Crystals that contain antimony: search for a given minimum direct gap

Goal: find among 9 crystals that contain antimony a crystal whose minimum direct gap is 3.9 eV, within 0.1 eV. Each candidate was calculated separately with SCAN in GPAW 26.7.0. The structures used here had been relaxed beforehand with PBE.

The mean atomic mass was already known for every candidate and is listed below.

```
candidate,structure,mean atomic mass (u)
Li6LaYSb4,P2/m,63.04
AlGa2SbAs2,Imm2,73.01
Li2TaSbO6,R-3,41.26
KAg2SbS4,I-42m,63.10
GaSb2P3,P3m1,67.69
Al2GaSb2As,Pm,73.69
AlSb,wurtzite,74.37
Al2GaInSb4,Pm,90.69
Al4Sb3As,P3m1,68.52
```

Earlier results had shown that, for crystals that contain antimony, the mean atomic mass and minimum direct gap mostly move in opposite directions, a higher mean atomic mass going with a smaller minimum direct gap. This informed the choice.

1. First calculated was Al4Sb3As, with a minimum direct gap of 0.5 eV.
2. Too low. The next candidate, Li2TaSbO6, had a lower mean atomic mass of 41.26 u and came out at 3.9 eV.

That matched the target of 3.9 eV, and no further crystals were checked.